To find the biaxial strain in the (001) plane that brings the minimum direct gap of SiC3 (P-4m2) to 2.59 eV, within a tolerance of 0.01 eV, a sequence of HSE06 calculations was run with VASP 6.6.1. The geometries entering these calculations stem from an earlier relaxation with PBEsol. Calculations are available only at 0, +1.5, +3 and +4.5 %, so the answer has to be drawn from these settings.

The opening run is made at +3 % and returns 2.66 eV. This value is too high, and since a single run cannot show which direction to take, a second run is made at +1.5 %, giving 2.73 eV.

A linear estimate based on the two latest runs gives roughly +4.5 %, and the calculation at the closest available setting, +4.5 %, returns 2.60 eV. As this result falls within the tolerance around the target of 2.59 eV, the search stopped at this point.